Finding the pressure that gives CaSi (Cmcm) the wanted change in volume per atom

Goal: find the pressure that brings the change in volume per atom of CaSi (Cmcm) to -10.6 % within 0.4 %, using PBEsol calculations in the unnamed code. I can run the calculation at 2, 4, 6 and 8 GPa and at no other setting.

Starting point: 4 GPa, with a result of -6.0 %.
That is too high, and one run does not tell me which direction to go, so I tried 6 GPa next. It gives -8.5 %.
The straight line through the last two results meets the target at about 7.7 GPa. At 8 GPa, the closest setting, the result is -10.6 %.
This is close enough to the target of -10.6 %, and the search ends after three runs.